**The longitudinal speed of sound of crystals of three elements: a targeted search**

The aim is to find, among 11 crystals of three elements, a crystal whose longitudinal speed of sound is 3.0 km/s to within 0.2 km/s. Candidates were calculated one after another using CHGNet 0.3.0 in the chgnet package. The following table gives the previously known mean atomic mass for every candidate.

```
candidate,mean atomic mass (u)
SnSO (P2_13),56
Sr3BiAs (Pm-3m),109
VWO5 (Pmn2_1),45
Cs2SnF6 (P-3m1),55
BaSnO3 (cubic perovskite),61
VGaO4 (Cmmm),31
VIr3O6 (R3),72
MgBe2N2 (P-3m1),14
Er2Si2O7 (C2/m),46
KSbO3 (R-3),42
HfVO4 (Pmn2_1),49
```

The selection is guided by earlier results for crystals of three elements: in these, a higher mean atomic mass mostly goes with a lower longitudinal speed of sound.

The search begins with VGaO4, which gives 6.9 km/s.

To lower the result, a candidate with a higher mean atomic mass is needed. VIr3O6, at 72 u, gives 4.6 km/s.

Linear estimate from the last two points: target at a mean atomic mass of about 101 u. Closest remaining candidate: Sr3BiAs, at 109 u. Result: 3.0 km/s.

Since the value is within the tolerance, this crystal is identified as the one sought, and no further candidates need to be examined.